# The strain along [001] under uniaxial stress at which HfSiGe4N8 (C2/m) reaches a given volume per atom

At which strain along [001] under uniaxial stress does the volume per atom of HfSiGe4N8 (C2/m) reach 10.405 Å³, within 0.008 Å³? Calculations with PET-OMat-S in UPET answer this. Calculations are available only at the following settings: -2.25, -1.5, -0.75 and 0 %.

Starting at 0 %, we find 10.550 Å³. The value so far is too high. Since stretching a crystal usually gives it more volume, the next setting lies on the side that corrects this, and it is −0.75 %. It gives 10.500 Å³. A straight line through the last two runs reaches the target at about −2.17 %. The nearest setting available is −2.25 %, which gives 10.400 Å³. This is close enough to the target, and no further run is needed.